This section searches 11 films that contain chromium for a maximum atomic spin moment of 2.252 μB, with a tolerance of 0.080 μB. The calculations use PBE in VASP 6.6.1 and proceed candidate by candidate. For each candidate, the mean nearest-neighbour distance is already known from previous calculations. The table below shows these values.

```
candidate	crystal structure	film	mean nearest-neighbour distance (Å)
CrW2Sn6(0001)	–	7 Å, W at the surface	2.8225
CrAuS2(11-20)	R-3m	5.3 Å	2.3092
Cr3Fe2B5(001)	–	7 Å, Fe at the surface	1.9369
CrSi(001)	P2_13	4.6 Å	2.2620
CrO2(100)	P4_2/mnm	11.1 Å	1.8572
CrSe(10-10)	NiAs type	9.8 Å	2.6303
TaCrO4(100)	Cmmm	6.5 Å	1.8934
Zn2CrTe3(010)	Imm2	19.8 Å	2.6559
CrTe(10-10)	NiAs type	7.1 Å	2.8232
YCrO3(100)	Pnma	11.2 Å	2.0084
MnCrTe2(11-20)	P-3m1	6.3 Å	2.7140
```

Among films that contain chromium, a larger mean nearest-neighbour distance has mostly gone with a larger maximum atomic spin moment in earlier results. The search uses this to choose among the candidates. A first calculation for CrTe(10-10) gives a maximum atomic spin moment of 3.718 μB. The value lies above the target. A smaller mean nearest-neighbour distance is called for, and CrAuS2(11-20), at 2.3092 Å, gives 3.050 μB. This is too high, so a crystal with a smaller mean nearest-neighbour distance comes next. It is YCrO3(100), with a mean nearest-neighbour distance of 2.0084 Å, and it gives 2.744 μB. The next candidate, CrO2(100), has a smaller mean nearest-neighbour distance of 1.8572 Å, since the last result was too high. It gives 2.231 μB. This lies within the tolerance. This crystal is the one that was sought.